Search over pressure for a prescribed lattice parameter a of Rb2Se (antifluorite)

Objective: find the pressure at which the lattice parameter a of Rb2Se (antifluorite) reaches 7.8065 Å within 0.0200 Å. Each run is a PBEsol calculation in VASP. Runs are available only at the following settings: 0, 1, 2 and 4 GPa.

Run 1, at 0 GPa: 7.9553 Å. The current result is too high. It is known that pressure usually shortens the lattice parameters. Accordingly, 2 GPa is chosen next. Result: 7.6880 Å. The last two results, joined by a straight line, put the target near 1.1 GPa. The run is made at 1 GPa, the closest available setting, and gives 7.8061 Å. This value lies within the tolerance around the target of 7.8065 Å, so the search stops here.